Using VASP 6.6.1 with PBE0, the band gap is calculated for one candidate at a time, to find which of 8 crystals that contain indium has a value of 1.522 eV, within 0.200 eV. A separate method, PBE, was used to relax the crystal structures before these calculations were made.

Each candidate's mean atomic mass is known in advance and appears in the table below.

| candidate | structure | mean atomic mass (u) |
|---|---|---|
| InCuO2 | P6_3/mmc | 52.6 |
| In6Sb3As2P | P31m | 102.9 |
| AlInO3 | R32 | 38.0 |
| LiInTl2Cl6 | P-3m1 | 74.3 |
| Y3ScAl6In2N12 | P31m | 36.3 |
| InSb | wurtzite | 118.3 |
| AlGaIn2As4 | Fmm2 | 78.3 |
| ScGaIn2O6 | R3 | 44.0 |

For crystals that contain indium, previous calculations suggest that a higher mean atomic mass usually goes together with a smaller value of the band gap. The search made use of this trend.

The first calculation is for ScGaIn2O6 and gives 4.506 eV.

The value is too high. The next choice is therefore In6Sb3As2P, which has a higher mean atomic mass of 102.9 u, and its result is 0.686 eV.

The result lies below the target, so AlGaIn2As4 is tried next, as its mean atomic mass is lower (78.3 u). It gives 1.561 eV.

The result is within the tolerance, which means this crystal is the answer, found after three runs.